Screening crystals that contain strontium by maximum zone-centre phonon frequency without LO shift

The question was which of 8 crystals that contain strontium has a maximum zone-centre phonon frequency without LO shift of 334.2 cm⁻¹, within 20.0 cm⁻¹. I calculated the maximum zone-centre phonon frequency without LO shift one candidate at a time with PET-OMAD-S in UPET.

From calculations done before, the volume per atom of each candidate is as follows:

```
candidate          structure  volume per atom (Å³)
SrHfMo2P6               Pma2                  17.2
SrMg               CsCl type                  35.1
SrZrO3      cubic perovskite                  14.1
SrGa2                 P6/mmm                  25.0
Sr2AgCBr              P4/mmm                  24.3
Sr10Si3Ge3              F222                  31.3
SrTaO3      cubic perovskite                  13.0
BaSrPd4P4               C2/m                  17.8
```

The guide here was a trend from earlier results for crystals that contain strontium, in which a larger volume per atom mostly comes with a lower maximum zone-centre phonon frequency without LO shift.

I started with SrZrO3, which gave 555.9 cm⁻¹. The value was above the target. Going to a larger volume per atom meant Sr2AgCBr, at 24.3 Å³, which gave 655.9 cm⁻¹. Against the rule of thumb, Sr2AgCBr took the result further from the target, which shows that the volume per atom isn't all that matters. Since the result was too high, I moved to a crystal with a larger volume per atom, SrMg (35.1 Å³), and got 168.8 cm⁻¹. A straight line through the last two results puts the target at a volume per atom of about 31.4 Å³. Of the candidates left, Sr10Si3Ge3 comes nearest (31.3 Å³), and it gave 348.2 cm⁻¹. This one fits, and the search ended after four runs.